Which of the crystals of three elements reaches a target maximum zone-centre phonon frequency without LO shift

To identify which of 14 crystals of three elements has a maximum zone-centre phonon frequency without LO shift of 225.2 cm⁻¹ within 10.0 cm⁻¹, we calculate the candidates one at a time with PET-OMat-S in UPET. Earlier calculations provide the mean nearest-neighbour distance for every candidate, as the following table shows.

| candidate | mean nearest-neighbour distance (Å) |
|---|---|
| Ni3PtMo4 (P4/mmm) | 2.6386 |
| AlCuPt (I4mm) | 2.5835 |
| ZrHf4N5 (R-3m) | 2.2594 |
| AlGa5Bi6 (Cm) | 2.7978 |
| Mg4CdS5 (P3m1) | 2.4775 |
| CoAgMo6 (Pm-3) | 2.4968 |
| AgIrW2 (Pmm2) | 2.7861 |
| MgZnF4 (I4_1/a) | 1.9753 |
| TiTa3Co8 (P3m1) | 2.4826 |
| W3Mo2N5 (Cm) | 2.1683 |
| Zr3CN (R3c) | 2.2759 |
| CdHgS2 (P-4m2) | 2.5775 |
| HfSi5N8 (I-4) | 1.7661 |
| NiAg2Ru (Heusler) | 2.7099 |

In earlier results for crystals of three elements, the maximum zone-centre phonon frequency without LO shift is mostly lower where the mean nearest-neighbour distance is larger. This guides which candidate we examine next.

Starting with W3Mo2N5, we find a maximum zone-centre phonon frequency without LO shift of 566.9 cm⁻¹.

This is too high, so we turn to a crystal with a larger mean nearest-neighbour distance: NiAg2Ru, with 2.7099 Å, gives 194.7 cm⁻¹.

The straight line through the last two results meets the target at a mean nearest-neighbour distance of about 2.6655 Å, so Ni3PtMo4, with 2.6386 Å, comes next. It gives 221.0 cm⁻¹.

The result identifies this crystal as the one sought.